The aim is to find which of 11 crystals of four elements has a band gap of 3.37 eV to within 0.10 eV. Candidates are taken one at a time and calculated with r2SCAN in VASP 6.6.1. From earlier calculations, the formation energy of each candidate is already known. The values are listed below.

```
candidate    structure  formation energy (eV/atom)
Sc2In2As3F3         C2                       -1.89
LaY5Nb2O14        C2/m                       -3.70
Zr2TaC2N        I4/mmm                       -1.14
Co4CuPt3O8        R-3m                       -1.10
TaCuRhRu          P4mm                       -0.33
TaSn2BiO6         Amm2                       -1.82
Sc2Al2InN5        C2/c                       -1.34
Mg5HgTe3S3        P3m1                       -1.06
CuAg5As2S8          C2                       -0.17
TaWMoN3           Amm2                       -0.66
NaZnBO3           C2/c                       -2.12
```

In crystals of four elements, as earlier results show, the band gap mostly decreases as the formation energy becomes higher. This served as our guide in the search. Our first candidate, Co4CuPt3O8, gives a band gap of 0.00 eV. Too low, so we move to a lower formation energy. The candidate LaY5Nb2O14 has -3.70 eV/atom and gives 3.39 eV. This crystal therefore meets the requirement, which completes the search after two runs.